**A worked search through crystals of space group P6_3/mmc for a given volume per atom**

Here it is shown how one of 10 crystals of space group P6_3/mmc can be found with a volume per atom within 0.600 Å³ of 11.324 Å³. Each calculation is made with PET-OMat-S in UPET and covers a single candidate.

The mean atomic mass of each candidate is already known and is listed in the following table.

| candidate | mean atomic mass (u) |
|---|---|
| SiSb | 75 |
| RbVBr3 | 75 |
| Cr2GeC | 47 |
| Ti3GeC2 | 40 |
| LaInPd2 | 117 |
| Nb2GaC | 67 |
| NbCo3 | 67 |
| TiPd3 | 92 |
| MgAu3 | 154 |
| Nb2InC | 78 |

Earlier results for crystals of space group P6_3/mmc show that those with a higher mean atomic mass mostly have a larger volume per atom. This is used to guide the choice of the next candidate.

The first candidate is Nb2GaC, for which a volume per atom of 14.770 Å³ is obtained. This result is too high, so a crystal with a lower mean atomic mass is chosen next: Cr2GeC, whose mean atomic mass is 47 u. It gives 11.205 Å³. This crystal is therefore the one that was looked for, and the search is complete.